Tuning the mean nearest-neighbour distance of IrRu5WMo (Amm2) by shear strain between [100] and [001]

This memo reports a search for the shear strain between [100] and [001] at which IrRu5WMo (Amm2) has a mean nearest-neighbour distance of 2.668 Å, to within 0.002 Å. All runs use r2SCAN in VASP 6.6.1. Runs are available only at 0, +1.2, +2.4 and +3.6 %.

First, at 0 %: 2.681 Å. Run one was made at the end of the range and returned too high a value. That leaves settings on one side only. +1.2 % comes next and gives 2.669 Å. Since this is within tolerance, the search ends after two runs.